A wanted basal-plane Drude plasma energy among crystals of space group I-4m2 that contain carbon: search notes

Aim: find which of 8 crystals of space group I-4m2 that contain carbon reaches a basal-plane Drude plasma energy of 3.0 eV, give or take 0.1 eV. Method r2SCAN, program unnamed, one crystal at a time. Earlier calculations give the following volume per atom for the candidates:

| candidate | volume per atom (Å³) |
|---|---|
| WMoC | 12.3 |
| TiMoC | 12.9 |
| NbVC | 12.9 |
| TiWC | 12.9 |
| Ta2Mo2CN | 12.8 |
| VMoC | 11.8 |
| VWC | 11.8 |
| Ti2Mo2CN | 12.6 |

For crystals of space group I-4m2 that contain carbon, earlier results suggest that the basal-plane Drude plasma energy is mostly lower where the volume per atom is larger. I pick candidates on that basis.

I start with Ti2Mo2CN: 3.5 eV. Too high. I switch to a larger volume per atom, choosing TiMoC at 12.9 Å³: 3.1 eV. This is the crystal I was looking for, and the search ends after two runs.